## Matching a desired mean nearest-neighbour distance within a set of crystals that contain tin

Among 10 crystals that contain tin, I looked for one with a mean nearest-neighbour distance of 2.83 Å within 0.04 Å, calculating the mean nearest-neighbour distance with LDA in GPAW for one candidate at a time.

The following table lists the mean atomic mass, already known for every candidate.

| candidate | mean atomic mass (u) |
|---|---|
| AlMo6Sn (Pm-3) | 90.2 |
| Ge8Sn3C (Pm) | 79.1 |
| GeSn (NiAs type) | 95.7 |
| SiGeSn2O8 (C2/m) | 38.8 |
| SnO2 (P6_222) | 50.2 |
| HfSnO4 (P2_1/m) | 60.2 |
| Si4GeSn (Imm2) | 50.6 |
| Sn3Pb (Cu3Au type) | 140.8 |
| Si3Ge3Sn2 (P3m1) | 67.4 |
| TiSnO4 (Cmmm) | 38.4 |

Among crystals that contain tin, a higher mean atomic mass has in earlier calculations mostly gone together with a larger mean nearest-neighbour distance, and I relied on this to choose the next candidate.

1. I started the search with Si4GeSn, whose mean nearest-neighbour distance came out as 2.41 Å.
2. With the result too low, I selected Ge8Sn3C, which has a higher mean atomic mass of 79.1 u. It yielded 2.33 Å.
3. The result for Ge8Sn3C moved away from the target, contrary to the rule of thumb, so the mean atomic mass is evidently not all that matters. I continued the search nonetheless. Since the result is below the target, the next candidate was GeSn, with a higher mean atomic mass of 95.7 u. This gave 2.84 Å.

This matches the target of 2.83 Å within the tolerance, so the search ended here after three runs.